**Films with (111) faces: finding a match for a target surface energy**

Out of 12 films with (111) faces, which one has a surface energy of 1.0 J/m², within 0.1 J/m²? We calculate surface energy one candidate at a time with PBEsol in VASP. Here is the mean nearest-neighbour distance of each candidate, from earlier calculations:

```
candidate      crystal structure    film  mean nearest-neighbour distance (Å)
Ni3Si(111)            Cu3Au type   6.0 Å                                 2.42
Co3Pt(111)            Cu3Au type   4.2 Å                                 2.42
Cs2HfCl6(111)              Fm-3m  11.9 Å                                 2.69
Fe(111)                      bcc  10.5 Å                                 2.35
Mg3Sc(111)            Cu3Au type   5.2 Å                                 2.97
NiAs2(111)              fluorite  13.4 Å                                 2.48
Fe3Ni(111)            Cu3Au type   6.1 Å                                 2.45
Cu(111)                      fcc  22.6 Å                                 2.52
LaB6(111)                  Pm-3m   4.8 Å                                 1.81
GaNi3(111)            Cu3Au type   4.1 Å                                 2.42
GdPd3(111)            Cu3Au type   7.1 Å                                 2.83
NiAu3(111)            Cu3Au type   6.8 Å                                 2.73
```

Here's a helpful pattern: among films with (111) faces, the mean nearest-neighbour distance and the surface energy tend to move in opposite directions. A larger mean nearest-neighbour distance mostly means a lower surface energy.

1. First up is GdPd3(111): 1.5 J/m².
2. Since the result is above the target, we pick Mg3Sc(111) with its larger mean nearest-neighbour distance of 2.97 Å. That gives 0.9 J/m².

That matches the target of 1.0 J/m² within the tolerance, so this crystal is the one we wanted.